For ZnSe (zinc blende), the minimum direct gap should come to 1.92 eV, within 0.01 eV, and the task is to find the thickness of a film with (110) faces that does this. Calculations are made with LDA in GPAW. Runs are possible only at the following settings: 5.9, 7.9, 9.8 and 11.8 Å.

At 11.8 Å the result is 1.71 eV. The value from the first run, taken at an end of the range, was too low. The settings left to try all lie on the same side of it. Of these, 9.8 Å is next, with a result of 1.77 eV. The last step went the right way but not far enough, so the next run is at 5.9 Å. It gives 1.91 eV. With this result inside the tolerance, the search is complete after three runs.

The table below lists all runs described above, in the order in which they were made.

```
thickness (Å)	minimum direct gap (eV)
11.8	1.71
9.8	1.77
5.9	1.91
```